# On the choice of pressure that gives Si2Ge2Sn (R3m) a desired mean nearest-neighbour distance

We ask what pressure brings the mean nearest-neighbour distance of Si2Ge2Sn (R3m) to 2.439 Å, allowing a deviation of 0.003 Å. The answer is sought through calculations with GFN1-xTB in tblite. Runs are possible at no settings other than 0, 1, 2 and 4 GPa, so the question can be answered only to within the spacing of this set.

The search opens with a run at 0 GPa, which gives 2.468 Å. It is known that pressure usually brings the atoms closer together. With the current value too high, this fixes the side on which the search must continue, and the run with 1 GPa returned 2.458 Å.

The last two runs, joined by a straight line, suggest that the target is reached at about 2.9 GPa. We therefore take 2 GPa, the nearest setting, and obtain 2.449 Å. Drawing a straight line through the last two points, one expects the target near 3.1 GPa. The run at 4 GPa, the nearest setting to this, yields 2.432 Å. No available setting gives a result within the tolerance. The target 2.439 Å falls between the results for the neighbouring settings 2 GPa and 4 GPa, yet both remain too far from it. Of these, 4 GPa comes closest, at 2.432 Å. Interpolating linearly between them, the target would be reached near 3.2 GPa.